Calculations with optB86b-vdW in VASP 6.6.1 are used to find the biaxial strain in the (0001) plane at which the density of Ti4ZnSnN2 (P-6m2) comes to 6.10 g/cm³, within 0.01 g/cm³. Only the settings -1, -0.5, 0, +0.5 and +1 % are available for runs.

Starting at -1 %, the calculation gives 6.21 g/cm³. Here the value is too high, and stretching a crystal usually lowers its density. This points to -0.5 % as the next setting, which yields 6.18 g/cm³.

Drawing a straight line through the two latest points puts the target at roughly +0.83 %. At +1 %, the nearest available setting, the result is 6.07 g/cm³. A straight line through the last two runs reaches the target at about +0.59 %. The nearest available setting is +0.5 %, which gives 6.10 g/cm³. The result lies within the tolerance, and the search stops here.

Below, the same runs are summarized in a single table, ordered as they were carried out.

| strain (%) | density (g/cm³) |
|---|---|
| -1 | 6.21 |
| -0.5 | 6.18 |
| 1 | 6.07 |
| 0.5 | 6.10 |